## Pressure required for a given lattice parameter c of InCuAu2Sn4 (Pmn2_1)

The question is which pressure brings the lattice parameter c of InCuAu2Sn4 (Pmn2_1) to 7.623 Å, within 0.004 Å. It is answered by PET-MAD-S 1.6 calculations carried out with UPET 0.3.1. Runs are available at 0, 0.5, 1 and 1.5 GPa and at no intermediate or further settings.

At 0 GPa, the first calculation gives 7.693 Å. Because pressure usually shortens the lattice parameters, a value that is too high indicates which side to search. The next setting was 1 GPa, and the result was 7.644 Å. From the last two runs, a linear estimate gives roughly 1.43 GPa. The next run is therefore at 1.5 GPa, the nearest possible setting, and gives 7.622 Å. This is sufficiently close to the target of 7.623 Å, so the search ends after three runs.